Which of 13 crystals that contain aluminium has a minimum direct gap of 3.685 eV, within 0.200 eV? The minimum direct gap is calculated for one candidate at a time, with HSE06 in VASP. These calculations start from structures relaxed with a different method, PBEsol.

The mean atomic mass is known for all candidates. It is listed below.

| candidate | structure | mean atomic mass (u) |
|---|---|---|
| Al3P2N | Imm2 | 26 |
| AlTlCO | P6_3mc | 65 |
| Al2In4Sb3As3 | P3m1 | 92 |
| Al3SbAsP | Imm2 | 51 |
| YAl4GaN6 | Cm | 29 |
| BaAl2SnO6 | R32 | 41 |
| Al3Ga3SbAs5 | P3m1 | 66 |
| YAlO3 | R3m | 33 |
| Ga3AlN4 | P3m1 | 37 |
| ScAlInN3 | I4mm | 38 |
| Al2BN3 | Immm | 18 |
| Al2In3P5 | I-4m2 | 55 |
| Al4InP5 | R3m | 38 |

Among crystals that contain aluminium, a higher mean atomic mass mostly goes with a smaller minimum direct gap. This follows from earlier results and guides the search.

YAlO3 is the first candidate. It gives 5.712 eV. Since the value is too high, we move to a higher mean atomic mass. The candidate is Al2In3P5 (55 u), which gives 2.067 eV. By a linear estimate, the target needs a mean atomic mass of about 45 u. Among the remaining crystals, BaAl2SnO6 is closest at 41 u. Its result is 1.676 eV. This goes against the rule of thumb. BaAl2SnO6 moved the result away from the target, so other factors besides the mean atomic mass matter. The search continues. Since the value is too low, we move to a lower mean atomic mass. The candidate is Ga3AlN4 (37 u), which gives 3.679 eV. The result is close enough to the target of 3.685 eV. This crystal is the answer, found after four runs.